Search among crystals that contain arsenic for a target mean nearest-neighbour distance

Candidates are taken from 14 crystals that contain arsenic and calculated one by one with VASP 6.6.1 at the r2SCAN level, until one has a mean nearest-neighbour distance within 0.0300 Å of 2.5245 Å. Mean atomic mass of the candidates, known in advance:

\begin{tabular}{lrr}
\hline
candidate & structure & mean atomic mass (u) \\
\hline
AlGa5As6 & C222 & 69 \\
GaInSbAs & Ima2 & 95 \\
Ga2SbAs & R3m & 84 \\
BaSrCd4As4 & P-3m1 & 97 \\
In3As2P & P3m1 & 88 \\
Ga3SbAs2 & P3m1 & 80 \\
Ga2In2AsP3 & R3m & 67 \\
VInAsN & P3m1 & 64 \\
BiAsO4 & I4\_1/a & 58 \\
Ga2B2SbAsN2 & Pm & 48 \\
Al3SbAs2 & P3m1 & 59 \\
YGaAs2 & P-4m2 & 77 \\
BaRu2As2 & I4/mmm & 98 \\
SiPbAs2 & I-42d & 96 \\
\hline
\end{tabular}

Earlier results for crystals that contain arsenic show that those with a higher mean atomic mass mostly have a larger mean nearest-neighbour distance. This guides the choice of candidates.

First calculated: VInAsN, with a mean nearest-neighbour distance of 2.2024 Å.

This is too low, so a crystal with a higher mean atomic mass is next: Ga2SbAs, with 84 u. It gives 2.5183 Å.

This crystal fits the search, which ends after two runs.